**Finding the strain along [111] under uniaxial stress that gives Ga3AlN4 (P-43m) a chosen minimum direct gap**

At which strain along [111] under uniaxial stress does the minimum direct gap of Ga3AlN4 (P-43m) reach 3.319 eV, to within 0.004 eV? We answer this with HSE06@PBE calculations in GPAW. Structure relaxation had been done separately, with PBE. Only the settings -1, -0.5, 0, +0.5 and +1 % are available for runs.

Starting at 0 %, we get 3.402 eV. This is too high, and one run does not tell us which way to go. A second run at −1 % gives 3.407 eV. This step went in the wrong direction, so the next run is at +1 %, on the other side. The result is 3.317 eV. This is within the tolerance, so the search ends here. Interpolation between the runs gives about +0.976 % for exactly 3.319 eV.

The table below lists every run described above, in the order in which it was made.

```json
[
  {"strain (%)": 0, "minimum direct gap (eV)": 3.402},
  {"strain (%)": -1, "minimum direct gap (eV)": 3.407},
  {"strain (%)": 1, "minimum direct gap (eV)": 3.317}
]
```